# LiAgSe (P4/nmm): finding the biaxial strain in the (001) plane that gives the wanted minimum direct gap

For LiAgSe (P4/nmm), which biaxial strain in the (001) plane gives a minimum direct gap of 2.665 eV? A result within 0.008 eV counts. We find out with PBE0 in VASP. Before these calculations, the structures had been relaxed with PBEsol. Only a fixed set of settings can be run: -2, -1, 0, +1 and +2 %.

The first run, at +1 %, gives 2.522 eV. The result is too low. To see which way to go, we need a second run. At -1 % we get 2.618 eV. A straight line through the last two runs reaches the target at about -2.0 %. The nearest available setting is -2 %. It gives 2.664 eV. Good, that is within the tolerance. No more runs are needed.